Target: an in-plane stress of 0.50 GPa for AuPt (P4/mmm), within 0.10 GPa. To get there, the biaxial strain in the (110) plane is changed and each run is calculated in UPET with PET-OMAD-S. The available settings are -1, -0.5, +0.5 and +1 %, and no others can be run.

The first setting tried is -1 %, which gives -1.13 GPa. So far the value is too low. Known from physics: more stretching needs more tensile stress. Next run uses +0.5 % and gives 0.55 GPa. This meets the target of 0.50 GPa. Search ends. Between the runs, the exact value of 0.50 GPa would be hit at roughly +0.455 %.